## Screening films that contain arsenic for a target electron affinity

Goal: find one of 12 films that contain arsenic with an electron affinity of 4.448 eV, within 0.040 eV. Candidates are calculated one by one with PBEsol in VASP.

Below is the band gap for each candidate. These values come from earlier calculations.

| candidate | crystal structure | film | band gap (eV) |
|---|---|---|---|
| Al2GaAsP2(11-20) | P3m1 | 3.9 Å | 1.93 |
| AlGa2In2As5(010) | Cm | 4.1 Å | 1.55 |
| Al3In2SbAs4(11-20) | R3m | 4.2 Å | 1.62 |
| Al4SbAs2P(010) | Cm | 10.2 Å | 0.59 |
| Al3As2P(11-20) | P3m1 | 5.9 Å | 0.27 |
| Ga3As2P(100) | I-4m2 | 7.9 Å | 0.93 |
| GaAlAs2(11-20) | R3m | 14.0 Å | 0.70 |
| Al3GaInAs5(100) | Imm2 | 8.1 Å | 0.87 |
| In5As4P(100) | I-4m2 | 6.4 Å | 0.36 |
| Al2SbAs(11-20) | R3m | 10.5 Å | 0.42 |
| Ga2In3AsP4(010) | Imm2 | 8.1 Å | 0.93 |
| Al6AsP4N(100) | – | 8 Å, N at the surface | 1.26 |

The choice follows a trend seen in earlier results for films that contain arsenic. When the band gap is larger, the electron affinity is mostly smaller. The search begins with Al6AsP4N(100), which gives 4.040 eV. This falls short. The next candidate, GaAlAs2(11-20), has a smaller band gap of 0.70 eV. Its result is 4.425 eV. This crystal meets the target of 4.448 eV. The search ends here.